**Finding the pressure that gives Si4PbC7 (P-6) the wanted lattice parameter c**

The question here is what pressure brings the lattice parameter c of Si4PbC7 (P-6) to 6.1861 Å, to within 0.0200 Å. Calculations with PBE+D3(BJ) in Quantum ESPRESSO answer it. The settings we could run are 0, 1, 2 and 3 GPa. Nothing in between was computed.

First run at 0 GPa: 6.5327 Å. Pressure usually shortens the lattice parameters. Given that the value is too high, 1 GPa is the sensible next setting, and it gives 6.3939 Å. The last step went the right way but not far enough, so next is 2 GPa, further on. It gives 6.2856 Å. A linear estimate gives about 2.9 GPa. The closest available setting is 3 GPa, with 6.1965 Å. Close enough to the target of 6.1861 Å. Done after four runs.